The task is to find the strain along [100] under uniaxial stress that brings the uniaxial stress of HfTi3 (Imm2) to -1.3 GPa, within 0.3 GPa. Each run uses PBEsol in VASP. Only the settings -2.4, -1.2, +1.2 and +2.4 % are available for this search.

The search begins at +1.2 %, which yields 1.1 GPa.
The value so far is too high. Since more stretching needs more tensile stress, the search moves to -1.2 %, which gives -1.5 GPa.
This result is close enough to -1.3 GPa, and the search ends after two runs.